# What biaxial strain in the (001) plane gives SnO (P4/nmm) the mean nearest-neighbour distance we want?

We want the biaxial strain in the (001) plane at which SnO (P4/nmm) has a mean nearest-neighbour distance of 2.248 Å, to within 0.001 Å, and we find it with PBE+D3(BJ) calculations in VASP. Runs are possible at 0, +0.5, +1 and +1.5 %, and at no other settings.

To begin with, a run at 0 % gives 2.243 Å. The value so far is too low. Since stretching a crystal usually moves its atoms apart, the next setting to try is +1 %, which gives 2.253 Å. A straight line through the last two runs reaches the target at about +0.50 %. The nearest available setting is +0.5 %, which gives 2.248 Å. That is close enough, and the search ends.